Matching a required formation energy within a set of crystals that contain phosphorus

Among 9 crystals that contain phosphorus, the search looks for one with a formation energy of −0.23 eV/atom, within 0.02 eV/atom. Each candidate is calculated separately with PBE in VASP.

The table below collects the volume per atom of all candidates, as obtained in earlier calculations.

| candidate | volume per atom (Å³) |
|---|---|
| GaAlP2 (P3m1) | 20.87 |
| CoP3 (Im-3) | 14.37 |
| Al4GaSbP4 (Cm) | 22.47 |
| Ga8Sb3As2P3 (P3m1) | 24.91 |
| KNi2PBr (I4mm) | 20.48 |
| LiCdPO4 (I-4) | 13.77 |
| Al4As3P (I-42m) | 22.83 |
| ZnAl2P2I2 (C2) | 28.49 |
| Ta3Nb3PN5 (C2) | 11.82 |

In crystals that contain phosphorus, the formation energy is mostly higher when the volume per atom is larger, as earlier results show. The search uses this trend to pick candidates.

Calculation of KNi2PBr comes first and gives −0.48 eV/atom. With the value too low, Al4As3P follows, with a larger volume per atom of 22.83 Å³. It yields −0.52 eV/atom. For Al4As3P, the result moved the wrong way. The volume per atom is therefore not the only factor, and the search continues. To raise the result, the search moves to a larger volume per atom, choosing Ga8Sb3As2P3 (24.91 Å³). Its result is −0.23 eV/atom. This crystal is the one that was looked for, and the search ends after three runs.